At which pressure does the lattice parameter a of ZrTi5 (P-6m2) reach 2.87 Å, within 0.01 Å? Calculations with WC in SIESTA 5.4.2 can answer this. Runs were possible at a fixed set of settings only. These were 0, 5, 10 and 20 GPa.

We start at 0 GPa. The result is 2.95 Å. It is known that pressure usually shortens the lattice parameters. With the value too high, the search turns to 5 GPa. The result there is 2.91 Å. A linear estimate from the last two results points to about 10.0 GPa. We run the closest setting, 10 GPa, and get 2.87 Å. That meets the target of 2.87 Å, so the search is over.